Calculations with PBEsol in SIESTA, one candidate at a time, are used to find which of 16 crystals that contain ruthenium has a density of 8.6 g/cm³, allowing 0.2 g/cm³.

The mean atomic mass of all candidates is already available and is shown below.

| candidate | structure | mean atomic mass (u) |
|---|---|---|
| RuSi | CsCl type | 64.6 |
| Nb2CuRu | Cmmm | 87.6 |
| RuSO | Cmmm | 49.7 |
| RuS2 | Pa-3 | 55.1 |
| LaMnRuSi2 | I-4m2 | 70.2 |
| RuMoN2 | P-3m1 | 56.3 |
| NiRuMo | C2/m | 85.2 |
| V2RuW | Heusler | 96.7 |
| Ru6SiGe2 | P-6 | 86.6 |
| LiRuSn4 | I4/mcm | 97.1 |
| Ti2TaRu3 | P4/mmm | 96.6 |
| Al2NiRu | P4/mmm | 53.4 |
| Ni2PtRu3 | Pmma | 102.6 |
| InRuSn4 | I4/mcm | 115.1 |
| RuGe2 | I4/mmm | 82.1 |
| CoPtRuSi6 | Imm2 | 58.2 |

Earlier results for crystals that contain ruthenium offer a useful guide: among them, a higher mean atomic mass mostly goes with a higher density. That pattern shapes the choice of which candidate to try.

To start with, Al2NiRu is calculated and gives 7.0 g/cm³. Being too low, the result points towards a higher mean atomic mass, so RuSi is tried next. Its mean atomic mass is 64.6 u, and it yields 8.6 g/cm³. This time the result is 8.6 g/cm³, so RuSi meets the target after two runs.